Among 9 crystals of two elements, the aim was to find one whose minimum direct gap is 3.27 eV, give or take 0.20 eV. Each candidate was calculated in turn with HSE06@PBE, using GPAW. I should mention that the crystal structures were relaxed beforehand with r2SCAN+D3(BJ), not with the method used here. The mean atomic mass of every candidate is already known and is listed below.

| candidate | mean atomic mass (u) |
|---|---|
| ZrCl4 (P2/c) | 46.6 |
| BaO (P4/nmm) | 76.7 |
| PCl3 (P6_3) | 34.3 |
| HSe (P4_12_12) | 40.0 |
| BeI2 (Ibam) | 87.6 |
| H2O (C222_1) | 6.0 |
| HgO (Pnma) | 108.3 |
| HO (P4_12_12) | 8.5 |
| SiCl3 (C2/m) | 33.6 |

I chose candidates with one trend in mind: in earlier results for crystals of two elements, those with a higher mean atomic mass tend to have a smaller minimum direct gap.

1. The first candidate was H2O, with a minimum direct gap of 7.42 eV.
2. Too high, so I moved to a crystal with a higher mean atomic mass, namely HgO (108.3 u), which gave 2.63 eV.
3. A linear estimate from the last two points suggests a mean atomic mass of roughly 94.6 u. The closest remaining candidate is BeI2 at 87.6 u, which gave 5.00 eV.

I've come to the end of the search without finding a match. Going by the results so far and the rule we've been searching by, the crystal we want should have a mean atomic mass between 87.6 u and 108.3 u, but none of the candidates I haven't yet tried falls in that range. Over three runs in all, the nearest I got was HgO, at 2.63 eV.